**Tuning the lattice parameter a of ThAs (rock salt) through the share of Th replaced by Sc**

At which share of Th replaced by Sc does ThAs (rock salt) attain a lattice parameter a of 5.8930 Å within 0.0200 Å? I address this question with r2SCAN in the unnamed plane-wave code. For this question I was limited to 0, 25, 50, 75 and 100 %.

A first calculation at 50 % results in 5.8244 Å. Since the result is too low and one run does not indicate the direction, I add a run at 75 %, which gives 5.6809 Å. As the last step moved away from the target, the next run is at 25 %, on the other side. The result is 5.9331 Å. I could not find a setting that reaches 5.8930 Å within the tolerance. The neighbouring settings 25 % and 50 % bracket the target, yet both miss it. I report 25 % as the closest, at 5.9331 Å, and a straight line between the two results crosses the target at roughly 34 %.